We seek the biaxial strain in the (10-10) plane for which the strain normal to the plane of ZnHgS2 (P3m1) equals 0.7 % within 0.1 %. The calculations are done with PBE+D3(BJ) using SIESTA. Only the settings -1, -0.5, +0.5 and +1 % were available for the runs.

The starting point is +1 %. It gives -1.2 %. The result so far is too low. It is known that a crystal that is stretched in a plane usually gets thinner across it. The next run therefore uses +0.5 %. It gives -0.6 %. A straight line through the last two runs reaches the target at about -0.58 %. The nearest available setting is -0.5 %. It gives 0.6 %. The result is within the tolerance. No further runs are needed.

Each run mentioned so far appears in the table below. Rows follow the order in which the runs were made.

| strain (%) | normal strain (%) |
|---|---|
| 1 | -1.2 |
| 0.5 | -0.6 |
| -0.5 | 0.6 |